Locating a prescribed maximum zone-centre phonon frequency without LO shift among crystals of space group P4/mmm

Which of 11 crystals of space group P4/mmm has a maximum zone-centre phonon frequency without LO shift of 101 cm⁻¹, to within 20 cm⁻¹? To answer this, candidates are calculated one after another with SevenNet-l3i5, using SevenNet. The table below records the mean nearest-neighbour distance of the candidates, taken from earlier calculations.

| candidate | mean nearest-neighbour distance (Å) |
|---|---|
| CsKSn2I6 | 3.3843 |
| Ba2NbBiO6 | 2.2833 |
| Mg2ScTaO6 | 2.0835 |
| BaTaPO2 | 2.3455 |
| Ti3NbN4 | 2.1224 |
| Ba2NbInO6 | 2.2152 |
| GeSnS2 | 2.8315 |
| Fe7NiN2 | 2.0022 |
| MnNi6Pt | 2.4914 |
| ZnNiCu2 | 2.5346 |
| AlCu2Rh | 2.5538 |

Within crystals of space group P4/mmm, earlier results suggest that the maximum zone-centre phonon frequency without LO shift is mostly lower where the mean nearest-neighbour distance is larger. The candidates are chosen with this in mind. The first candidate is Ti3NbN4, whose maximum zone-centre phonon frequency without LO shift comes out as 556 cm⁻¹. As the value is too high, the search moved to a larger mean nearest-neighbour distance, taking GeSnS2 (2.8315 Å). The outcome was 133 cm⁻¹. Because the result is too high, a candidate with a larger mean nearest-neighbour distance followed, namely CsKSn2I6 with 3.3843 Å. The calculated value is 115 cm⁻¹. This crystal is therefore the one sought, and the search is concluded after three runs.